Which of 13 crystals of four elements has a formation energy of -0.72 eV/atom, within 0.08 eV/atom? The formation energy is calculated with PBEsol in Quantum ESPRESSO, one candidate at a time. The table below lists the volume per atom for each candidate, taken from earlier calculations.

| candidate | volume per atom (Å³) |
|---|---|
| MgSiSbN (P3m1) | 19.6 |
| MnCr4FeS8 (F-43m) | 17.2 |
| AlB3As2N2 (P3m1) | 11.0 |
| BaCoNiAs2 (I-4m2) | 19.2 |
| InAgPt3O8 (R3m) | 12.7 |
| MgHgTeSe (P4/mmm) | 24.4 |
| V2MnNiO7 (C2) | 11.7 |
| YScHf2O7 (C2) | 15.0 |
| Hf2VCN2 (P3m1) | 10.7 |
| Cd2HgSeS2 (P3m1) | 26.2 |
| ZrHf2Ti3N6 (Cm) | 10.5 |
| GaIn3As3N (Pmm2) | 23.1 |
| Ti2CdSnO6 (R3) | 12.3 |

For crystals of four elements, earlier results suggest that the formation energy tends to be higher when the volume per atom is larger. We let this guide the search.

A calculation for BaCoNiAs2 comes first and yields -0.62 eV/atom.

Too high. We therefore choose MnCr4FeS8, whose volume per atom is smaller (17.2 Å³), and find -0.62 eV/atom.

This is too high, so we turn to a crystal with a smaller volume per atom: InAgPt3O8, with 12.7 Å³. It gives -0.70 eV/atom.

This is the crystal we were looking for, so the search ends after three runs.